# Finding the right pressure for the lattice parameter a of Ti3Co3SiGe2 (P-6)

To find the pressure at which Ti3Co3SiGe2 (P-6) has a lattice parameter a of 5.9171 Å (within 0.0060 Å), I did a series of PBEsol runs with Quantum ESPRESSO. We can run at 0, 4, 8 and 12 GPa, but not at anything in between or beyond those.

To begin with I did a run at 8 GPa and got 5.9500 Å.

So far the value had come out too high. As pressure usually shortens the lattice parameters, the sensible next step was 12 GPa, and that run gave 5.9166 Å.

That falls within the tolerance, so no further runs were needed.

Exactly 5.9171 Å would, by interpolation between the runs, correspond to about 11.94 GPa.